One candidate at a time, PBE calculations in VASP 6.6.1 give the density of 12 crystals of space group Pm-3m that contain germanium, until one reaches 7.30 g/cm³ within 0.30 g/cm³. The mean atomic mass of each candidate is already known:

| candidate | mean atomic mass (u) |
|---|---|
| Ge3BiN | 88.2 |
| W3SiGe | 130.4 |
| Pt3Ge5 | 118.5 |
| PdGe | 89.5 |
| Hf3RuGe | 141.8 |
| Be6Ge | 18.1 |
| Ge3Cl2 | 57.8 |
| Ge3AsN | 61.4 |
| Ge3BiH4 | 53.9 |
| AlIr3Ge | 135.3 |
| GeSnP6 | 47.1 |
| Ge4BC3 | 42.2 |

Earlier results for crystals of space group Pm-3m that contain germanium show that those with a higher mean atomic mass mostly have a higher density, which guides the choice. The search begins with GeSnP6, at 4.40 g/cm³. Too low, so we move to a higher mean atomic mass: Ge3BiN, with 88.2 u, gives 7.55 g/cm³. The result is within tolerance, and the search ends with this crystal after two runs.